Which of 14 crystals of space group R-3m has an elastic constant C11 of 40.4 GPa, within 10.0 GPa? To find out, I calculated the elastic constant C11 for one candidate at a time. I used PET-MAD-S 1.6 in UPET.

The table below lists the volume per atom of each candidate. These values come from earlier calculations.

| candidate | volume per atom (Å³) |
|---|---|
| BaPbCl2F2 | 25.79 |
| Al7Pb | 18.42 |
| YSc2Ga2N5 | 11.14 |
| Ge3Sn3N8 | 11.53 |
| K2NaAu3Sb2 | 29.36 |
| ZnCN2 | 10.55 |
| Sr2AsBr | 33.03 |
| YGaN2 | 11.93 |
| Pd3Pb2As | 19.40 |
| Ag2BrF | 18.75 |
| AlRuN2 | 9.01 |
| Ga2SbF | 18.33 |
| LiSbSe2 | 23.17 |
| Ta2Nb2MoC5 | 11.05 |

The choice of candidate follows earlier results. For crystals of space group R-3m, the elastic constant C11 mostly falls as the volume per atom rises.

The search begins with ZnCN2. Its elastic constant C11 is 150.6 GPa. The last result is above the target. So I looked for a larger volume per atom. Ga2SbF has a volume per atom of 18.33 Å³ and gives 50.7 GPa. The last two results define a straight line. On this line, the target lies at a volume per atom of about 19.13 Å³. The next candidate is Pd3Pb2As, with 19.40 Å³. It gives 128.0 GPa. For Pd3Pb2As, the value went further from the target. This does not fit the rule of thumb. The volume per atom alone does not decide the result. I continued the search. Since the value is too high, the search moves to a larger volume per atom. The next candidate is LiSbSe2, with 23.17 Å³. It gives 79.3 GPa. I drew a straight line through the last two results. It meets the target at a volume per atom of roughly 26.18 Å³. BaPbCl2F2 is nearest to this, with 25.79 Å³, and gives 52.3 GPa. Following a linear estimate, the target should lie at a volume per atom of about 26.94 Å³. No remaining crystal is closer to this than K2NaAu3Sb2, at 29.36 Å³. Its result is 36.9 GPa. The result lies within the tolerance. This crystal is the answer, found after six runs.